We look for the biaxial strain in the (0001) plane that brings the strain normal to the plane of Al2NiAg (R3m) to 2.13 % (tolerance 0.20 %), calculating with PW91 in SIESTA 5.4.2. Only a fixed set of settings can be run here: -3, -1.5, +1.5 and +3 %.

We start at +1.5 % and get −1.01 %.

So far the result is too low. We know that a crystal that is stretched in a plane usually gets thinner across it. That points to −3 %, which gives 2.04 %.

Good enough. The search is finished.